Calculations with vdW-DF-C09 in SIESTA determine the share of O replaced by Cl at which AlGaO3 (C2/m) has a maximum gap near the Fermi level of 0.23 eV, to within 0.10 eV. Structures: relaxed with PBEsol prior to these calculations. The available settings are limited to 0, 5.56, 8.33 and 16.67 %.

The search begins at 0 %, with a result of 3.13 eV. Run one sat at the edge of the available settings and came out too high. With one side left to search, 8.33 % is next. Result: 2.41 eV. The value moved toward the target without reaching it, so the next run goes further, to 16.67 %. It gives 0.25 eV. The target is 0.23 eV, and this result is within tolerance. The search ends after three runs.